Which of the crystals of space group P-4m2 has the wanted minimum direct gap?

The task is to find which of 12 crystals of space group P-4m2 has a minimum direct gap of 3.933 eV, within 0.100 eV. For this, the minimum direct gap of one candidate after another is calculated with SCAN, using VASP.

Before the search is started, the mean atomic mass is known for every candidate, as shown below.

| candidate | mean atomic mass (u) |
|---|---|
| Y2AlInN4 | 47 |
| GaAl3N4 | 26 |
| ScInN2 | 47 |
| ScGaN2 | 36 |
| InBN2 | 38 |
| ScBN2 | 21 |
| InAlSb2 | 96 |
| AlB3N4 | 14 |
| ScAlN2 | 25 |
| ZnPbTe2 | 132 |
| Zn2SeS | 60 |
| GaAlN2 | 31 |

For crystals of space group P-4m2, the mean atomic mass and the minimum direct gap have mostly moved in opposite directions in earlier results: a higher mean atomic mass went with a smaller minimum direct gap. The next candidate is chosen on this basis.

The search is started with ScBN2. Its minimum direct gap comes out as 0.988 eV. A lower mean atomic mass should bring the value up, so AlB3N4 is chosen, with 14 u. Its result is 4.011 eV. The target of 3.933 eV is met by AlB3N4, for which 4.011 eV is obtained. In total, two runs were needed.